Calculations with PBE in VASP, one candidate at a time, look for a density of 5.322 g/cm³ within 0.200 g/cm³ among 14 crystals of space group P3m1 that contain carbon. The candidates with their known mean atomic mass:

| candidate | mean atomic mass (u) |
|---|---|
| WGeC2 | 70 |
| Si3Ge3Sn2C2 | 56 |
| Si4Ge2PbC3 | 50 |
| Si5GeC6 | 24 |
| HfNb3Al2C2 | 67 |
| TaCrMoC3 | 61 |
| TiVSnC | 57 |
| TaSi2C3 | 46 |
| TiSi3C4 | 23 |
| NbC | 52 |
| TaGaGeC | 84 |
| TaV2RuCN3 | 55 |
| GePb3C2 | 120 |
| Si4GeSnC4 | 35 |

Among crystals of space group P3m1 that contain carbon, those with a higher mean atomic mass have mostly had a higher density in earlier results, which guides the search. For Si3Ge3Sn2C2, the first candidate, density is 4.771 g/cm³. Since the result falls short, the next pick has a higher mean atomic mass: TaCrMoC3 at 61 u, yielding 9.936 g/cm³. The result is too high, which points to a lower mean atomic mass. The next candidate is therefore TiVSnC, with a mean atomic mass of 57 u, and it gives 5.493 g/cm³. Match found after three runs: this crystal meets 5.322 g/cm³ within tolerance.